**Selection of a crystal by mean nearest-neighbour distance from crystals of space group Immm**

Which of 16 crystals of space group Immm has a mean nearest-neighbour distance of 2.202 Å, within 0.040 Å? We calculated the mean nearest-neighbour distance with r2SCAN in VASP 6.6.1, one candidate at a time. For all candidates, the mean atomic mass is known in advance, as listed below.

| candidate | mean atomic mass (u) |
|---|---|
| Hf3AlN2 | 98.4 |
| HgPb2Se3 | 142.0 |
| Sc2Ga2InN5 | 41.4 |
| Cs3HF2 | 73.0 |
| Ge2SnTe3 | 107.8 |
| NbW3Si8 | 72.4 |
| Y2TaN3O | 59.5 |
| Zr3SiO8 | 35.8 |
| Hf4TiSi5 | 90.2 |
| HfTa2C3 | 96.1 |
| Pb3Se2S | 135.3 |
| Ba3Al2Pb2 | 125.8 |
| Sc2TaNbO8 | 41.0 |
| CrGe2Se3 | 72.4 |
| Sr2PdO3 | 54.9 |
| ZrTi3O8 | 30.2 |

Earlier results for crystals of space group Immm show that those with a higher mean atomic mass mostly have a larger mean nearest-neighbour distance. This trend was used to guide the choice among the candidates.

We began with CrGe2Se3, for which the mean nearest-neighbour distance is 2.713 Å.

With the value above the target, the search moved to ZrTi3O8, a crystal with a lower mean atomic mass (30.2 u), which gives 1.966 Å.

Fitting a straight line to the last two points, the target corresponds to a mean atomic mass near 43.5 u. Sc2Ga2InN5, at 41.4 u, is the nearest candidate left and yields 2.168 Å.

This agrees with the target of 2.202 Å within the tolerance, so this crystal is the one sought, identified after three runs.